This page tracks a search: what strain along [111] under uniaxial stress brings the density of BeSe (zinc blende) to 4.26 g/cm³, to within 0.01 g/cm³? The calculations use rSCAN in VASP. The workflow accepts only -3.6, -2.4, -1.2 and 0 % as settings, so the answer has to come from this list.

The first run, at −3.6 %, gives 4.37 g/cm³. The current value is too high. Physics tells us that stretching a crystal usually lowers its density. On that basis we pick −2.4 % next and get 4.33 g/cm³. A straight line through the last two runs reaches the target at about −0.3 %. The nearest available setting is 0 %, which gives 4.26 g/cm³. That is within the tolerance, so no further runs are needed.